The search concerns which of 10 films that contain bismuth has an electron affinity of 3.804 eV to within 0.050 eV. Candidates are evaluated one by one using PBEsol in GPAW. Below, the candidates are given with the mean nearest-neighbour distance known from earlier calculations.

| candidate | crystal structure | film | mean nearest-neighbour distance (Å) |
|---|---|---|---|
| K3Na2Bi5S10(11-20) | – | 10 Å, Na at the surface | 2.766 |
| Ge2BiSbTe5(010) | Cm | 6.1 Å | 2.762 |
| AlBBiAs(11-20) | R3m | 7.9 Å | 2.214 |
| Al3BiSbAs(11-20) | P3m1 | 4.3 Å | 2.540 |
| NbBiTe4(100) | Pmn2_1 | 3.8 Å | 2.669 |
| Na2LiBi(10-10) | – | 9 Å, Li at the surface | 2.868 |
| AgBiS2(11-20) | R-3m | 6.2 Å | 2.433 |
| BiAsO4(001) | I4_1/a | 11.6 Å | 1.834 |
| KMgBi(100) | – | 7 Å, K at the surface | 3.114 |
| KBiS2(11-20) | – | 10 Å, K at the surface | 2.802 |

Candidates are selected on the basis that, for films that contain bismuth, earlier results mostly link a larger mean nearest-neighbour distance with a smaller electron affinity.

A value of 4.722 eV is obtained for BiAsO4(001), the first candidate.

The result lies above the target, and the next candidate is therefore AgBiS2(11-20), whose mean nearest-neighbour distance is larger at 2.433 Å. A value of 4.515 eV is obtained.

A larger mean nearest-neighbour distance is sought next because the value is too high, and Na2LiBi(10-10), with a mean nearest-neighbour distance of 2.868 Å, gives 3.379 eV.

Taking a straight line through the preceding two results, a mean nearest-neighbour distance near 2.705 Å is predicted. Among the remaining crystals, NbBiTe4(100) (2.669 Å) is nearest and yields 4.033 eV.

From a straight line through the two most recent results, a mean nearest-neighbour distance of about 2.739 Å is expected to meet the target. Ge2BiSbTe5(010) (2.762 Å) comes closest among those left and gives 3.826 eV.

This result is within the tolerance, so this crystal was identified as the one sought.